### How biaxial strain in the (001) plane controls the volume per atom of Fe3Co2Ni (Cmmm)

Goal of this search: a volume per atom of 11.521 Å³ for Fe3Co2Ni (Cmmm), with a tolerance of 0.006 Å³. The setting varied is biaxial strain in the (001) plane. Calculations use PBE in VASP. We may pick from -2, -1, 0, +1 and +2 %. No other setting can be run.

The search begins at 0 %, with a result of 11.485 Å³.

We know that stretching a crystal usually gives it more volume. The current value is too low. This points to +2 % as the next setting. The result is 11.523 Å³.

Close enough. The target of 11.521 Å³ is reached, and the search ends after two runs.

Interpolating between the runs, the value would be exactly 11.521 Å³ near +1.89 %.